How to tune the mean nearest-neighbour distance of Al2Fe4Co (R-3m) through the pressure

Here we search for the pressure that gives Al2Fe4Co (R-3m) a mean nearest-neighbour distance of 2.350 Å, to within 0.001 Å. The calculations are done with LDA, using Quantum ESPRESSO 7.5. To answer this, we work with a short list of settings: 0, 2, 4 and 6 GPa. No other settings can be used for the runs.

The search starts at 2 GPa, where the result is 2.356 Å. Let us use what we know from physics. The current value is too high, and pressure usually brings the atoms closer together. That points us toward 4 GPa, and the calculation gives 2.350 Å. This is close enough to the target of 2.350 Å, so the search ends after two runs.